Which of 13 films with (100) faces has an ionisation energy of 4.56 eV, within 0.10 eV? I calculate the ionisation energy with PBEsol in Quantum ESPRESSO, one candidate at a time.

The table below lists the band gap of each candidate, taken from earlier calculations.

```
candidate        crystal structure    film  band gap (eV)
NaLaCd4P4(100)                P2/m   7.0 Å           0.97
Mg3H2Cl4(100)               I4/mmm  10.9 Å           4.11
GaB2N3(100)                   Imm2   8.2 Å           2.17
NaGeNO(100)                 Pca2_1  11.2 Å           2.31
AlGa4P5(100)                 I-4m2   7.7 Å           1.15
Si9C(100)                     Imm2   3.7 Å           0.74
TiSnO4(100)                 Pmn2_1   4.6 Å           1.40
MgHg4Te5(100)                I-4m2   4.6 Å           1.32
MgZnO2(100)                 Pmn2_1   4.9 Å           2.26
TiO2(100)                 P4_2/mnm   6.9 Å           2.18
Cd3Hg2Se5(100)               I-4m2   6.5 Å           0.98
Sn4PbTe4Se(100)             I4/mmm   4.4 Å           0.90
MgZnHgTe3(100)                Imm2   8.9 Å           1.31
```

Earlier results for films with (100) faces show that those with a larger band gap mostly have a higher ionisation energy. I use this to choose the next candidate.

The first candidate is TiO2(100), and its ionisation energy comes out as 7.82 eV. Too high. The next candidate should have a smaller band gap, so I pick Sn4PbTe4Se(100) (0.90 eV), which gives 4.60 eV. With this result I have found the crystal I was looking for.